**Which crystal fits? A target linear thermal expansion coefficient at 300 K among crystals of three elements**

The task is to find a crystal among 12 crystals of three elements whose linear thermal expansion coefficient at 300 K is 15 ×10⁻⁶/K. A deviation of 1 ×10⁻⁶/K is allowed. We calculate one candidate after another with PET-OMAD-S in UPET. We start from known values. The table shows the shear modulus of each candidate, taken from earlier calculations.

```
candidate         shear modulus (GPa)
Ca3CdO4 (Pm-3m)                  69.3
In2CdSe4 (I-4)                   16.1
Rb2IBr (P4/mmm)                   5.9
ZnNiCu2 (P4/mmm)                 65.1
CsRb2I3 (P-3m1)                   7.6
GaAlN2 (P-4m2)                  106.7
Lu2YB6 (R-3m)                   151.4
Al2InAs3 (P3m1)                  30.6
LiCoO2 (R-3m)                    89.4
Sc4Cu3Ru (Im-3m)                 45.2
K2AgP (Cmcm)                     13.3
Ca4SeS3 (Pm-3m)                  38.5
```

The choice is guided by earlier results for crystals of three elements. In those, the shear modulus and the linear thermal expansion coefficient at 300 K mostly move in opposite directions. A higher shear modulus therefore points to a smaller linear thermal expansion coefficient at 300 K.

1. The first candidate is K2AgP. Its linear thermal expansion coefficient at 300 K comes out as 29 ×10⁻⁶/K.
2. We are above the target. Next is ZnNiCu2, with a higher shear modulus of 65.1 GPa. Its result is 14 ×10⁻⁶/K.

The value agrees with 15 ×10⁻⁶/K within the tolerance. So this crystal is the one we wanted.